**The share of Sb replaced by As at which Al3GaSb4 (P-43m) reaches a chosen formation energy**

Using r2SCAN in VASP, we calculate the formation energy of Al3GaSb4 (P-43m) at several values of the share of Sb replaced by As until it reaches -0.585 eV/atom, within 0.020 eV/atom. Calculations are available only at 0, 25, 50, 75 and 100 %, so the answer has to be chosen from among these settings.

At 25 %, the first run gives a value of -0.305 eV/atom.

The value is above the target, but one run alone does not show the direction, so we try 50 % next and obtain -0.378 eV/atom.

The direction was right, but the step was too small. Going on to 75 % yields -0.470 eV/atom.

The last step went the right way but not far enough, so the next run is at 100 %, further on. It gives -0.586 eV/atom.

That is close enough to the target, and the search is complete after four runs.

Interpolating between the runs, we estimate that a value of exactly -0.585 eV/atom would lie at about 99.8 %.